Which of 10 crystals with the rock-salt structure has a lattice parameter a of 4.336 Å, within 0.090 Å? I calculate the lattice parameter a one candidate at a time with BLYP in VASP 6.6.1.

Each candidate's mean atomic mass is known in advance. The table gives it.

```
candidate  mean atomic mass (u)
CdSe                      95.69
PbS                      119.63
PbTe                     167.40
PbSe                     143.09
ZrB                       51.02
NbCu                      78.23
NaI                       74.95
WC                        97.93
NiO                       37.35
CdS                       72.23
```

Earlier results for crystals with the rock-salt structure show that those with a higher mean atomic mass mostly have a larger lattice parameter a. I use this to guide the choice.

The first candidate is CdSe, and its lattice parameter a comes out as 5.885 Å. Too high. I pick NiO, with a lower mean atomic mass of 37.35 u, and get 4.282 Å. That puts it within the tolerance of the target, so this is the crystal sought, found after two runs.